Here is how I searched 10 crystals that contain strontium for a minimum direct gap of 3.332 eV, within 0.090 eV. The runs used PBEsol in CP2K 2026.2, one candidate at a time. The structures were relaxed with HSE06 before these calculations.

For guidance I used the mean atomic mass, which is known for all of them:

| candidate | structure | mean atomic mass (u) |
|---|---|---|
| Sr3CaO4 | Pm-3m | 45.87 |
| BaSr3O4 | Pm-3m | 58.02 |
| SrHfO3 | R-3c | 62.82 |
| Ba4SrO5 | I4/m | 71.69 |
| SrGeF6 | Fm-3m | 34.28 |
| SrCaO2 | P-3m1 | 39.92 |
| SrAlGaSe4 | P4/nbm | 71.46 |
| SrNb6O16 | Amm2 | 39.18 |
| SrSnO3 | R-3c | 50.87 |
| Sr2ZnBiP | P2_1/m | 96.11 |

For crystals that contain strontium, earlier results show a clear trend. A higher mean atomic mass usually means a smaller minimum direct gap. So I picked candidates with that in mind.

1. The first candidate was SrAlGaSe4. Its minimum direct gap came out at 1.924 eV.
2. The value was too low, so the next candidate needed a lower mean atomic mass. BaSr3O4 has 58.02 u. Its result was 2.380 eV.
3. That falls short. A crystal with a lower mean atomic mass should help, so I ran Sr3CaO4, whose mean atomic mass is 45.87 u. It gave 3.301 eV.

This one fits, so I stopped here.